Objective: a density of 6.424 g/cm³ ± 0.020 g/cm³ for GePb2S3 (P-3m1), reached by adjusting the biaxial strain in the (0001) plane. Method: PBE, run in VASP 6.6.1. Only -2.4, -1.2, 0, +1.2 and +2.4 % are available as settings for the runs.

The initial calculation is made at 0 % and returns 6.571 g/cm³. The result so far is too high, and stretching a crystal usually lowers its density. On that basis the search continues with +2.4 %, which returns 6.410 g/cm³. This is within tolerance of the target, and the search ends.